We want the mean nearest-neighbour distance of Mn3NiN (P-4m2) at 1.9836 Å, within 0.0020 Å. Calculations with PBEsol in VASP tell us which biaxial strain in the (001) plane achieves this. We treat the settings as a discrete list: -2.4, -1.2, 0, +1.2 and +2.4 %. A run at any value outside this list is not possible.

The first run, at -1.2 %, gives 1.9968 Å. The value so far is too high. Since stretching a crystal usually moves its atoms apart, we move to -2.4 %, which gives 1.9832 Å. This result meets the target within the tolerance, and the search ends.